# Crystals of space group Fm-3m screened by Young's modulus

Among 12 crystals of space group Fm-3m, a crystal with a Young's modulus of 188 GPa, within 9 GPa, was sought. Candidates were calculated one after another with SevenNet-0+D3(BJ) in SevenNet 0.13.0. The formation energy of each candidate was known from earlier calculations and is listed in the table below.

```
candidate   formation energy (eV/atom)
NaLi7F8                        -2.9548
NaCeTi2O6                      -3.0442
Cs2GePbCl6                     -1.6009
Ba2NbAlO6                      -3.0105
NaScTi2O6                      -2.7951
BaSrZr2O6                      -3.3259
NaTi2BiO6                      -2.4525
Ba2TaAlO6                      -3.1290
K2PdF6                         -2.0982
SrTi2PbO6                      -2.8331
Ba2TaAsO6                      -2.5496
Ba2TiPbO6                      -2.5158
```

The choice of candidates followed earlier results for crystals of space group Fm-3m, in which a higher formation energy mostly came with a lower Young's modulus.

The first candidate, K2PdF6, gave a Young's modulus of 27 GPa. This was too low, so a crystal with a lower formation energy came next: Ba2NbAlO6, with -3.0105 eV/atom. It gave 220 GPa. The linear estimate from the last two results pointed to a formation energy of about -2.8592 eV/atom, and SrTi2PbO6, whose formation energy was -2.8331 eV/atom, came closest of the remaining crystals. It gave 243 GPa. Contrary to the rule of thumb, SrTi2PbO6 gave a result further from the target. The formation energy evidently did not decide everything, and the search continued. A result that high called for a higher formation energy. The next candidate, Ba2TiPbO6, with a formation energy of -2.5158 eV/atom, gave 184 GPa. The result matched the target of 188 GPa within the tolerance, so this crystal was the one sought.